# Screening crystals that contain lanthanum by formation energy

Candidates: 13 crystals that contain lanthanum. Target formation energy: -3.1248 eV/atom, within 0.1000 eV/atom. Method: MACE-MPA-0 in MACE, one candidate at a time. Earlier calculations give the volume per atom of each candidate:

| candidate | structure | volume per atom (Å³) |
|---|---|---|
| La8Te3Se3N4 | Pm | 27.293 |
| La2MgTiO6 | P2_1/c | 12.495 |
| CaLa2SiO6 | R-3 | 12.581 |
| La3In4I | I4/mcm | 30.208 |
| LaScO3 | Pnma | 13.534 |
| LaAl3O6 | R3 | 10.307 |
| La3ScO6 | Amm2 | 15.966 |
| LaY3O6 | R32 | 15.610 |
| La2BiO2 | I4/mmm | 23.558 |
| Ba2LaAg3O7 | Pmmm | 16.398 |
| LaMg2Mn | P4/mmm | 23.479 |
| LaSi6 | P4/nbm | 18.207 |
| LaY3P4 | I4/mmm | 24.039 |

Earlier results cover crystals that contain lanthanum. In these, the formation energy is mostly higher where the volume per atom is larger. The search uses this as a guide. The first candidate is La8Te3Se3N4. Its formation energy comes out at -1.7664 eV/atom. Too high. LaMg2Mn, with a smaller volume per atom of 23.479 Å³, comes next. It yields 0.1428 eV/atom. LaMg2Mn breaks the rule of thumb. Its result lies further from the target. So the volume per atom is not all that counts. To bring the value down toward the target, LaAl3O6 was taken next for its smaller volume per atom of 10.307 Å³. The result was -3.1682 eV/atom. This crystal fits the requirement. No further candidates are needed.